We determine the biaxial strain in the (001) plane for which the density of MgSc6CdC2 (Fm-3m) comes to 3.671 g/cm³, within 0.009 g/cm³, by a sequence of calculations with PBEsol in VASP. At settings other than -1.5, 0, +1.5 and +3 %, no runs could be done.

A first run is made at 0 %. It gives 3.806 g/cm³. It is known that stretching a crystal usually lowers its density. With the current value too high, the search therefore moves to +1.5 %, where the result is 3.748 g/cm³. Drawing a straight line through the two most recent results gives an estimate of about +3.5 %. At the nearest available setting, +3 %, the value is 3.676 g/cm³. The result therefore agrees with the target of 3.671 g/cm³ within the tolerance, and no further run is needed.